The goal is to find, among 12 crystals of space group P3m1, a crystal with an isotopically pure lattice thermal conductivity at 300 K of 457 W/(m K). A deviation of 7 W/(m K) is accepted. The isotopically pure lattice thermal conductivity at 300 K of each candidate is computed separately with PET-MAD-S 1.6 in UPET.

For each candidate, the Debye temperature is already available from earlier calculations. These values are collected in the following table.

| candidate | elastic Debye temperature (K) |
|---|---|
| YScInN3 | 580 |
| Al2InAsP2 | 369 |
| Zn3CdTe2Se2 | 217 |
| ScAlP2 | 315 |
| Al3SbAsP | 365 |
| B3SbAsP | 631 |
| SiC | 1080 |
| In3SbAsP | 228 |
| Ga3SbAsP | 316 |
| GaIn5Sb6 | 198 |
| AlGa2InSb4 | 237 |
| Si11Sn | 504 |

The choice of candidates follows a trend seen in earlier results for crystals of space group P3m1. In these, a higher Debye temperature usually comes with a higher isotopically pure lattice thermal conductivity at 300 K. Candidate one is YScInN3. Its calculated isotopically pure lattice thermal conductivity at 300 K is 9 W/(m K). The value is below the target. The next candidate needs a higher Debye temperature. SiC has 1080 K and gives 453 W/(m K). This crystal meets the requirement. The search ends after two runs.